Task: find the biaxial strain in the (100) plane at which the band gap of WMoS4 (Cm) reaches 1.243 eV within 0.009 eV, using r2SCAN+D3(BJ) calculations in VASP 6.6.1. The available settings are -3.6, -2.4, -1.2 and 0 %, and no others.

First, at 0 %, the result is 1.068 eV. With the extreme setting the value is too low, which leaves settings on one side only. -1.2 % comes next and gives 1.118 eV. The last two runs, joined by a straight line, point to about -4.2 %. At -3.6 %, the closest available, the result is 1.245 eV. The target of 1.243 eV is met within the tolerance, and the search stops here.